### Finding a crystal with a given formation energy among crystals of space group Cm that contain phosphorus

Here it is shown how one of 13 crystals of space group Cm that contain phosphorus can be found with a formation energy within 0.020 eV/atom of -0.443 eV/atom. Each calculation is made with PBE+D3(BJ) in VASP 6.6.1 and covers a single candidate. The table below gives the mean nearest-neighbour distance for each candidate, as obtained in earlier calculations.

| candidate | mean nearest-neighbour distance (Å) |
|---|---|
| As2P5Cl3 | 2.381 |
| SbPN2Cl4 | 1.928 |
| GaB5P2N4 | 1.572 |
| AlB7P2N6 | 1.534 |
| Cd2SbPTe6 | 2.745 |
| GaAsP2 | 2.359 |
| In4As3P | 2.601 |
| Al4As3P | 2.409 |
| InB7P2N6 | 1.563 |
| V2AsPS6 | 2.227 |
| GaB7P2N6 | 1.542 |
| Ga4As3P | 2.409 |
| As2P5I3 | 2.491 |

In earlier results for crystals of space group Cm that contain phosphorus, crystals with a larger mean nearest-neighbour distance mostly showed a higher formation energy. Candidates are therefore picked with this trend in mind.

To begin with, the formation energy of InB7P2N6 is calculated. It is -0.330 eV/atom.

A smaller mean nearest-neighbour distance should bring the value down, so AlB7P2N6 is chosen, with 1.534 Å. Its result is -0.504 eV/atom.

The value is too low. The next candidate is therefore GaB7P2N6, whose mean nearest-neighbour distance of 1.542 Å is larger, and -0.427 eV/atom is found for it.

The crystal that was sought has thus been found.